# TiSiO4 (P2): finding the biaxial strain in the (100) plane that gives the wanted band gap

Here we look for a biaxial strain in the (100) plane that brings the band gap of TiSiO4 (P2) to 4.033 eV. The tolerance is 0.007 eV. The runs use LDA in GPAW. The crystal structures were relaxed beforehand with a different method, PBEsol. Keep the available settings in mind. They are -3, -1.5, 0, +1.5 and +3 %, and nothing in between.

The first try is at -1.5 %, and it gives 4.015 eV. We are below the target, but one run gives no direction. The second run, at +1.5 %, gives 3.920 eV.

This step took us further from the target. The next setting is -3 %, on the other side. There we get 4.033 eV. Good, that is within the tolerance. No more runs are needed.